**Determination of the biaxial strain in the (001) plane that yields a prescribed volume per atom in Li4NbO4 (I4/m)**

The biaxial strain in the (001) plane at which the volume per atom of Li4NbO4 (I4/m) reaches 10.928 Å³, within 0.020 Å³, is sought here by calculations with PBEsol in VASP 6.6.1. The settings considered here are restricted to 0, +1, +2 and +3 %.

The search is begun at 0 %, where 10.544 Å³ is found. It is known that stretching a crystal usually gives it more volume. With the current value too low, the calculation was therefore repeated at +1 %, which yielded 10.667 Å³.

A linear estimate from the last two runs places the target near +3.1 %. The closest setting available is +3 %, and it yields 10.939 Å³. With this value, the target of 10.928 Å³ is met within the tolerance, so the search was ended after three runs.